### Screening crystals that contain indium for a target density of states near the Fermi level

Among 11 crystals that contain indium, one with a density of states near the Fermi level of 0.60 states/eV per atom (within 0.02 states/eV per atom) is sought. Candidates are calculated one after the other with r2SCAN+D3(BJ) in VASP. The crystal structures had been relaxed beforehand with PBE, a different method from the one used here. The following table lists the mean atomic mass of the candidates, which is known beforehand.

```
candidate  structure  mean atomic mass (u)
InCu       CsCl type                  89.2
InAg6Sn       P4/mmm                 110.1
InCu            R-3m                  89.2
In2SbN          P3m1                  91.4
InSb            Pmmn                 118.3
InTlSeS       P4/mmm                 107.6
In2CdSnO6      P-6m2                  55.7
InCu            P3m1                  89.2
BaIn4Si3      P4/mmm                  85.1
In2CdGeO6      P-6m2                  51.1
Sm3InN         Pm-3m                 116.0
```

Earlier results for crystals that contain indium indicate that those with a higher mean atomic mass mostly have a higher density of states near the Fermi level, and the choice was guided by this. The search begins with In2SbN. Its density of states near the Fermi level comes out as 0.31 states/eV per atom. To bring the result up, InTlSeS was tried, having a higher mean atomic mass of 107.6 u. It gives 0.47 states/eV per atom. The value is too low. A candidate with a higher mean atomic mass, InAg6Sn at 110.1 u, was calculated next and yields 0.27 states/eV per atom. The result for InAg6Sn moved away from the target, against the rule of thumb, so mean atomic mass is evidently not all that matters. The search is continued. As the result is below the target, InSb was chosen next for its higher mean atomic mass (118.3 u). This gives 0.59 states/eV per atom. With the target of 0.60 states/eV per atom matched within tolerance, the search ends at this crystal after four runs.